### Finding the uniaxial strain along x that gives Ru (hcp) a chosen pressure

For Ru (hcp), we need the uniaxial strain along x at which its pressure comes to 8.4 GPa within 0.4 GPa. We find it with PBEsol runs in the unnamed code. The available settings are -3, -2.5, -2, -1.5, -1, -0.5, +0.5, +1.5, +2, +2.5 and +3 %, and runs are limited to these.

At +2.5 %, the first result is -7.7 GPa.
Next comes +0.5 %, chosen because stretching a crystal lowers the pressure in it and the value so far is too low. This run gives -1.7 GPa.
Linearly, the last two runs point to about -2.87 %. Running at -3 %, the nearest available, yields 11.4 GPa.
The linear estimate from the last two runs is about -2.20 %. At -2 %, the nearest setting available, the result is 7.3 GPa.
Next, a linear estimate: about -2.27 %. The nearest available setting is -2.5 %, and it gives 9.3 GPa.
Closest to 8.4 GPa is -2.5 %, with 9.3 GPa, but it still lies outside the tolerance, as does its neighbour in the pair -2.5 % and -2 %. The target lies between their results. Drawing a straight line between them, it would be met at about -2.27 %.

All runs, in the sequence in which they were carried out, are collected here.

| strain (%) | pressure (GPa) |
|---|---|
| 2.5 | -7.7 |
| 0.5 | -1.7 |
| -3 | 11.4 |
| -2 | 7.3 |
| -2.5 | 9.3 |